Among 15 crystals of three elements, we look for one whose band gap is 0.683 eV, allowing 0.100 eV. Each candidate's band gap is calculated in turn using r2SCANh in the unnamed plane-wave code. The calculations use crystal structures that had already been relaxed with another method, PBEsol. For each candidate, the mean atomic mass is known in advance, as the following table shows.

```
candidate              mean atomic mass (u)
Mg3Zn2S5 (I4/mmm)                     36.40
GeSn2N4 (P2_1/m)                      52.30
MgCo3O4 (P3m1)                        33.14
MgCdTe2 (R3m)                         97.98
MnCoF4 (Cmmm)                         31.64
MgHg3O4 (P3m1)                        86.26
Pb3Te2S (I4/mmm)                     151.48
HfCdO3 (R3c)                          67.78
ScInO3 (R-3c)                         41.55
ScPtSb (half-Heusler)                120.60
Mg3Zn2Se5 (I4/mmm)                    59.85
ScGaO3 (R3c)                          32.54
Mg3Zn2O5 (I4/mmm)                     28.37
LuVO4 (I4_1/amd)                      48.32
Zn4Se3S (R3m)                         66.31
```

Within crystals of three elements, those with a higher mean atomic mass have in earlier results mostly shown a smaller band gap, so the mean atomic mass serves as a guide when choosing among the candidates.

The first candidate is Mg3Zn2Se5, whose band gap comes out at 0.975 eV.

That is too high, so the next candidate should have a higher mean atomic mass: Zn4Se3S, with 66.31 u, which gives 2.602 eV.

The result for Zn4Se3S moved away from the target, against the rule of thumb, so the mean atomic mass is not all that counts. The search continues nonetheless. Since the result is above the target, we turn to a crystal with a higher mean atomic mass, namely MgCdTe2 (97.98 u). It gives 2.421 eV.

The result is too high, so we pick Pb3Te2S, which has a higher mean atomic mass of 151.48 u. Its calculation gives 0.693 eV.

This crystal satisfies the target of 0.683 eV, which ends the search.